Target: a density of 6.394 g/cm³ for Te (P3_221), within 0.010 g/cm³. To get there, the biaxial strain in the (0001) plane is changed and each run is calculated in GPAW 26.7.0 with r2SCAN+D3(BJ). We can set up runs at -1.6, -0.8, 0, +0.8 and +1.6 % and at no other setting.

First run at 0 %: 6.268 g/cm³. Stretching a crystal usually lowers its density. With the value too low, that points to −1.6 % as the next setting. Result: 6.399 g/cm³. That is within the tolerance of the target, so the search stops here.